This search asks which of 16 films that contain antimony reaches an ionisation energy of 9.51 eV, with a tolerance of 0.10 eV. The calculations use PBE in GPAW 26.7.0 and treat the candidates one by one. The structures used here were not relaxed with the same method but had been relaxed beforehand with r2SCAN.

The band gap of each candidate is already known from earlier calculations, and the table below lists it.

| candidate | crystal structure | film | band gap (eV) |
|---|---|---|---|
| InSb(10-10) | wurtzite | 15.9 Å | 0.4 |
| CsSbF6(11-20) | R-3 | 7.6 Å | 5.6 |
| In3SbP2(010) | Imm2 | 19.3 Å | 0.3 |
| AlInSbP(11-20) | R3m | 4.3 Å | 1.7 |
| CdSb(010) | Pbca | 8.3 Å | 0.7 |
| AlSb(110) | zinc blende | 13.1 Å | 0.7 |
| PbSbAsO6(11-20) | P312 | 7.8 Å | 2.6 |
| AlGa2SbAs2(100) | I-4m2 | 8.2 Å | 0.8 |
| Ga3Sb2As(010) | Imm2 | 6.3 Å | 0.1 |
| In2SbP(11-20) | P3m1 | 8.9 Å | 1.1 |
| Al2SbAs(110) | – | 9 Å, As at the surface | 0.9 |
| KCdSb(100) | P4/nmm | 19.2 Å | 0.3 |
| MgSb2O6(100) | P4_2/mnm | 9.4 Å | 1.8 |
| GaAlSb2(010) | Pmc2_1 | 15.0 Å | 0.7 |
| Al2GaSb2As(010) | Imm2 | 19.1 Å | 0.5 |
| Al2SbP(110) | – | 9 Å, P at the surface | 0.8 |

To choose among the candidates, we rely on earlier results for films that contain antimony. In those, a larger band gap has mostly been accompanied by a higher ionisation energy.

The first candidate is GaAlSb2(010), and the calculation gives an ionisation energy of 4.46 eV. To bring the value up toward the target, we pick a crystal with a larger band gap, namely CsSbF6(11-20) with 5.6 eV. It yields 9.46 eV. So this is the crystal we were looking for, with a result close enough to 9.51 eV. The search took two runs.